I wanted to find the thickness of a film with (11-20) faces at which the electron affinity of YScInN3 (P3m1) reaches 2.936 eV, within 0.020 eV, using PBE calculations in GPAW 26.7.0. In this setup, runs are possible only at 5, 6.7, 8.4 and 10.1 Å.

Starting point: 10.1 Å, result 2.723 eV.

I started at the end of the available range and got a value that was too low. That leaves only the settings on one side, and I continued with 6.7 Å, which gave 2.926 eV.

The result lies within the tolerance of the target, so no further runs are needed.